## MgFePbH6 (F-43m): finding the right pressure for a target change in volume per atom

Goal for MgFePbH6 (F-43m): find the pressure at which its change in volume per atom reaches −9.981 %, within 0.500 %. We calculate this with PBEsol in GPAW 26.7.0. The available settings are limited to 4, 8, 12 and 16 GPa, and the answer must be sought among these.

Run 1 at 4 GPa gives −5.361 %.
Since the first run already used an extreme setting and its value was too high, the search can only move one way. 12 GPa is next and gives −13.234 %.
The linear estimate says about 8.7 GPa. We ran the nearest available setting, 8 GPa, and got −9.650 %.
Close enough to −9.981 %, so we're done.